# W3MoSi8 (C2/m): the strain along [010] under uniaxial stress that gives the wanted transverse strain

The strain along [010] under uniaxial stress at which the transverse strain of W3MoSi8 (C2/m) reaches -0.123 %, within 0.030 %, is sought by calculations with PBEsol in VASP 6.6.1. No settings other than -1.5, -0.75, +0.75 and +1.5 % were considered in the runs.

A first run at -1.5 % gives 0.300 %.

It is known that a crystal that is stretched in one direction usually shrinks across it. As the current value is too high, +0.75 % is run next and gives -0.141 %.

This is within the tolerance, and the search is ended.